## Matching a desired defect formation energy across cadmium vacancies

Among 12 cadmium vacancies, we searched for one with a defect formation energy of 4.963 eV, within 0.100 eV, calculating one candidate at a time with the unnamed code at the PBEsol level. Table entries below give the outward shift of the neighbours of each candidate as known from earlier calculations.

\begin{tabular}{lrrr}
\hline
candidate & crystal structure & defect & mean outward shift of neighbours (Å) \\
\hline
Cd2AsP3 & C2 & Cd vacancy, cell of 23 atoms & 0.0 \\
Mg2ZnCdO4 & P3m1 & Cd vacancy, cell of 31 atoms & 0.1 \\
CdGeAs2 & I-42d & Cd vacancy, cell of 31 atoms & -0.4 \\
Cd2TeSe & C222 & Cd vacancy, −3.6\% biaxial strain in the (110) plane, cell of 31 atoms & -0.3 \\
CdPbAs2 & I-42d & Cd vacancy, cell of 31 atoms & -0.5 \\
Cd2Sn2Sb3P & C2 & Cd vacancy, cell of 31 atoms & -0.4 \\
ZnCd5Te5S & P3m1 & Cd vacancy (site 4 of 5), cell of 35 atoms & 0.0 \\
ZnCd2TeSe2 & Cm & Cd vacancy (site 4 of 4), cell of 35 atoms & -0.3 \\
Zn2CdO3 & Cmc2\_1 & Cd vacancy, cell of 23 atoms & 0.1 \\
Zn3Cd2Se4S & R3m & Cd vacancy (next to 4 Se), cell of 29 atoms & -0.3 \\
HfCdO3 & R3c & Cd vacancy, cell of 69 atoms & 0.2 \\
MgCdTe2 & P3m1 & Cd vacancy, cell of 35 atoms & -0.3 \\
\hline
\end{tabular}

In earlier results for cadmium vacancies, crystals with a larger outward shift of the neighbours mostly had a higher defect formation energy as well, which guides the selection here.

We began with the Cd vacancy in ZnCd2TeSe2, whose defect formation energy comes out as 2.660 eV. With the result below the target, we turned to the Cd vacancy in HfCdO3, whose outward shift of the neighbours of 0.2 Å is larger, and found 4.998 eV. After two runs, the Cd vacancy in HfCdO3 yields 4.998 eV, which satisfies the target.